Aim of this series: the biaxial strain in the (001) plane giving MgPb2SeS2 (Immm) a minimum direct gap of 1.26 eV within 0.03 eV, found from runs with SCAN in VASP. The crystal structures had been relaxed with PBE before these calculations. Runs were possible only at -3.6, -2.4, -1.2 and 0 %.

Run 1 was made at 0 % and gave 1.63 eV. The result of the first run, made at an end of the range of settings, was too high. That left only the settings on one side. −1.2 % was tried next and gave 1.47 eV. A straight line through the last two runs reached the target at about −2.8 %. The nearest available setting was −2.4 %, which gave 1.27 eV. The result lay within the tolerance, so the search stopped there.